## A search among point defects in crystals that contain oxygen for a given change in volume per atom

Which of 13 point defects in crystals that contain oxygen has a change in volume per atom of 3.1 %, to within 0.2 %? To answer this, candidates are calculated one after another with PBEsol, using the unnamed code.

The table below records the distance to the site's neighbours of the candidates, taken from earlier calculations.

| candidate | crystal structure | defect | mean distance to neighbours (Å) |
|---|---|---|---|
| SrZrO3 | Pnma | 4.17% P | 2.453 |
| NbVO4 | Imm2 | 25% N | 1.791 |
| Zn2GaNO2 | Cmc2_1 | Ge-doped, cell of 36 atoms | 1.843 |
| MgV2O6 | C2/m | P-doped, cell of 54 atoms | 2.421 |
| Ta2O5 | C2/c | Cu-doped, cell of 42 atoms | 1.931 |
| Ba3ZrNb2O9 | P-3m1 | 16.7% Bi | 2.263 |
| Mg4ZnO5 | Immm | Cl-doped, cell of 50 atoms | 2.377 |
| ZnAl2O4 | spinel | Co-doped, cell of 28 atoms | 1.945 |
| BaIn2O4 | P2_1/m | Tl-doped, cell of 28 atoms | 2.297 |
| NaNiO2 | C2/m | 5.56% N | 1.847 |
| BiVO4 | I4_1/a | Ge-doped, cell of 24 atoms | 2.447 |
| Y2TaNbO8 | C2 | Br-doped, cell of 24 atoms | 2.603 |
| LaSbO4 | Pbcn | Ta-doped, cell of 48 atoms | 2.001 |

The choice among the candidates draws on earlier results for point defects in crystals that contain oxygen, in which those with a larger distance to the site's neighbours mostly also have a larger change in volume per atom.

1. The search started from P-doped MgV2O6, for which the calculated change in volume per atom is 0.7 %.
2. Because the result is too low, a candidate with a larger distance to the site's neighbours followed, namely Br-doped Y2TaNbO8 with 2.603 Å. The calculated value is 6.0 %.
3. A straight line through the last two results places the target at a distance to the site's neighbours of about 2.503 Å. Of the remaining candidates, SrZrO3 with 4.17% P comes nearest, at 2.453 Å, and it gave 3.1 %.

The result matches the target of 3.1 %, so this is the crystal that was looked for.